# Finding the biaxial strain in the (001) plane that gives CuAuBi2S4 (Pm) a chosen density

Our task is to find the biaxial strain in the (001) plane at which CuAuBi2S4 (Pm) has a density of 7.479 g/cm³, within 0.010 g/cm³. Calculations with PBEsol, run in GPAW, will answer it. Only the settings -1.5, -0.75, 0, +0.75 and +1.5 % are open to calculation, and no values in between can be tried.

Our first calculation is made at +0.75 %. It gives 7.458 g/cm³.

So far the value is too low. Physics gives a clear hint here: stretching a crystal usually lowers its density. Following that hint, we move to 0 % and obtain 7.507 g/cm³.

Linear interpolation between 0 % and +0.75 % suggests the target of 7.479 g/cm³ would be reached at about +0.43 %, but that is not one of the available settings. Neither 0 % nor +0.75 % lands within the tolerance. The closer one is +0.75 %, which gives 7.458 g/cm³.